**On the band gap of crystals of space group R-3c that contain oxygen and the search for a target value**

We search 8 crystals of space group R-3c that contain oxygen for a band gap of 2.885 eV, allowing a tolerance of 0.100 eV. Each candidate is treated individually with GPAW 26.7.0 at the PBEsol level. For each candidate, the mean nearest-neighbour distance has been determined in earlier calculations. These values are collected below.

```
candidate	mean nearest-neighbour distance (Å)
Fe2O3	1.88
InBO3	1.54
LaNiO3	2.02
SeO3	1.83
ZnSiO3	1.70
MgCO3	1.45
CeCoO3	2.00
ScCoO3	1.91
```

Within crystals of space group R-3c that contain oxygen, a larger mean nearest-neighbour distance has mostly been found together with a smaller band gap in previous results, and this observation informs which candidate is examined next.

1. The search starts with ZnSiO3, which gives 2.405 eV.
2. The result being too low, the search proceeds to InBO3, whose mean nearest-neighbour distance of 1.54 Å is smaller. It returns 2.900 eV.

This identifies the crystal sought, and no further candidates need to be examined.